We want the biaxial strain in the (100) plane at which Li2AgCl3 (Immm) has a minimum direct gap of 3.62 eV, to within 0.01 eV, and we find it with PBE calculations in FLEUR. The atomic positions and cell shapes come from an earlier relaxation with PBEsol. The possible settings are 0, +0.8, +1.6 and +2.4 %. Runs at other values are not an option.

To begin with, a run at +1.6 % gives 3.54 eV. That is too low, and a single run does not show which way to go, so the next run is at 0 %. It gives 3.66 eV. The linear estimate from the last two runs is about +0.53 %. The nearest setting to that is +0.8 %, and the run there gives 3.60 eV. No setting hits the target. The target of 3.62 eV lies between the results for 0 % and +0.8 %, two neighbouring settings, yet neither comes within the tolerance. The closest is +0.8 %, at 3.60 eV. A straight line between the two results would reach the target at about +0.53 %.